This search looks for a formation energy of -0.330 eV/atom, within 0.030 eV/atom, among 8 crystals that contain tellurium. Each candidate is calculated in turn with LDA in CP2K 2026.2. Each candidate is listed with its known mean atomic mass.

```
candidate           mean atomic mass (u)
CdHg4Te4S (Cm)                    145.72
Mg2TeS (Pmn2_1)                    52.07
BiSbTe2Se (C2/m)                  132.98
Sc2Sb2Te3Se3 (R3m)                 95.31
Ga4TeSe2S (Cm)                     74.56
CdSnTe2 (R-3m)                    121.58
CdSnTeSe (P4mm)                   109.42
Cd2HgTe2Se (P3m1)                 126.60
```

Earlier results for crystals that contain tellurium show that a higher mean atomic mass mostly goes with a higher formation energy. This trend guides the choice of candidates.

We compute CdSnTe2 first and obtain -0.253 eV/atom. Since the value is above the target, we try CdSnTeSe, with a lower mean atomic mass of 109.42 u. This gives -0.322 eV/atom. This lies within the tolerance, so this crystal is the one looked for.